Which biaxial strain in the (0001) plane gives MnTe (NiAs type) a mean nearest-neighbour distance of 2.794 Å, within 0.002 Å? To find out, we calculate the mean nearest-neighbour distance with PBEsol in VASP at several settings. We can carry out runs at -1, 0, +1 and +2 % and at no other settings.

At 0 %, the starting point, the result is 2.781 Å.

So far the value is too low. Physics gives a clear hint here: stretching a crystal usually moves its atoms apart. Following that hint, we move to +1 % and obtain 2.793 Å.

The search is finished, since this value is close enough to 2.794 Å. It took two runs.